Using the unnamed code with PBE, we looked for the thickness of a film with (100) faces at which Ta2AsP (Imm2) attains a mean nearest-neighbour distance of 2.508 Å, accepting results within 0.001 Å. Runs are available at 5.1, 6.8, 8.4 and 10.1 Å and at no other settings.

The first run, at 5.1 Å, gives 2.494 Å. Because the first run was already at a limit of the range and came out too low, the remaining choices all fall on one side. 8.4 Å was next in line and produced 2.502 Å. Since the previous step had not gone far enough, we moved further in the same direction, to 10.1 Å, which gives 2.508 Å. The result falls within the tolerance, so this setting is the one we keep.